For BP (wurtzite), the share of P replaced by Sb is sought at which the cohesive energy comes to 4.4 eV/atom, within 0.1 eV/atom. Each run is a calculation with r2SCAN in VASP 6.6.1. The set of settings at which calculations were possible is limited to 0, 16.7, 66.7 and 100 %.

At 0 %, the initial run yields 5.3 eV/atom. A value that is too high at an extreme setting leaves only one direction open. Accordingly, 16.7 % was examined next, and it gave 5.0 eV/atom. A straight line through the preceding two runs meets the target at approximately 50 %. Since 66.7 % is the nearest setting available, the calculation is made there, giving 4.4 eV/atom. This value meets the target of 4.4 eV/atom within the tolerance, so no further runs are required.